This section determines the share of Bi replaced by Sb that gives LiInBi8Te14 (P2/m) a volume per atom of 31.7 Å³, within 0.1 Å³, from MACE-MPA-0+D3(BJ) calculations in MACE 0.3.16. The available settings are limited to 0, 12.5, 50 and 87.5 %.

At 12.5 %, the first calculation yields 32.3 Å³. The value exceeds the target. To find the direction, we run a second calculation at 0 %, which gives 32.6 Å³.

The last two runs define a straight line that meets the target at about 37 %. We therefore calculate at 50 %, the nearest option, which gives 31.7 Å³. This lies within the tolerance of the target, and the search ends here.